The task here is to find the biaxial strain in the (0001) plane that brings the maximum zone-centre phonon frequency without LO shift of CaAgAs (P-62m) to 234.17 cm⁻¹, with a tolerance of 0.90 cm⁻¹. The answer comes from calculations with PET-MAD-S 1.6 using UPET. Calculations are available only at the following settings: -1.6, -0.8, 0, +0.8 and +1.6 %.

Our starting point is -0.8 %, which gives 242.66 cm⁻¹. This lies above the target. To learn which way the value moves, we add a run at -1.6 %, and it gives 246.89 cm⁻¹.

A straight line through the last two runs reaches the target at about +0.81 %. The nearest available setting is +0.8 %, which gives 234.13 cm⁻¹. The result lies within the tolerance, so no further runs are needed.